Finding a crystal with a set formation energy among crystals of space group C222

Our task is to find, among 12 crystals of space group C222, a crystal whose formation energy is −2.9258 eV/atom, within 0.1000 eV/atom. Each candidate is calculated in turn with PBE, using SIESTA. The following table gives the mean atomic mass of all candidates, known before the search begins.

```
candidate   mean atomic mass (u)
HfTaGe2O8                  52.72
Ti3WO8                     37.95
Nb2Al5Ga                   48.81
AlIn4BAs6                  78.88
Ti3VO8                     26.88
HfNbGe2O8                  45.39
ZrGe2O6                    36.94
HfTa2Si6                   78.77
WMo2Si6                    60.47
ZrTaW2Si8                  72.04
Cr8CN3                     39.17
Al6BiSbAs4                 66.03
```

For crystals of space group C222, earlier results suggest that mean atomic mass and formation energy mostly rise together. A candidate with a higher mean atomic mass is therefore likely to have a higher formation energy, and we choose accordingly. First we calculate Cr8CN3 and find −0.3216 eV/atom. Too high, then, and so the next candidate should have a lower mean atomic mass. We take Ti3VO8 (26.88 u) and find −2.8996 eV/atom. The search is finished, since this crystal comes close enough to −2.9258 eV/atom. It took two runs.